## Crystals of space group I-4m2 that contain oxygen: crystal with a given minimum direct gap

Of 9 crystals of space group I-4m2 that contain oxygen, one with a minimum direct gap of 4.44 eV, within 0.20 eV, is sought. Each candidate is calculated in turn with GLLB-SC in GPAW. Before these calculations, the structures had been relaxed with PBE.

Candidates and their known mean atomic mass:

| candidate | mean atomic mass (u) |
|---|---|
| VAlO4 | 23.7 |
| ZrHfO4 | 55.6 |
| ZrHfTiSiO8 | 39.5 |
| ZrTiO4 | 33.8 |
| HfSiO4 | 45.1 |
| HfGeO4 | 52.5 |
| Li2TiPbO4 | 41.6 |
| ZrSiO4 | 30.6 |
| HfTiO4 | 48.4 |

The choice is guided by earlier results for crystals of space group I-4m2 that contain oxygen, in which those with a higher mean atomic mass mostly also have a larger minimum direct gap.

First candidate: VAlO4, with a minimum direct gap of 1.68 eV. Too low, so a crystal with a higher mean atomic mass is next: Li2TiPbO4, with mean atomic mass 41.6 u. It gives 2.49 eV. The result falls short of the target. Next: HfGeO4, whose mean atomic mass is higher (52.5 u). Result: 5.31 eV. The linear estimate for the mean atomic mass is about 49.1 u, and of the remaining candidates HfTiO4 comes nearest, with 48.4 u. It gives 4.55 eV. The result matches the target 4.44 eV, so this is the crystal looked for. The search stops after four runs.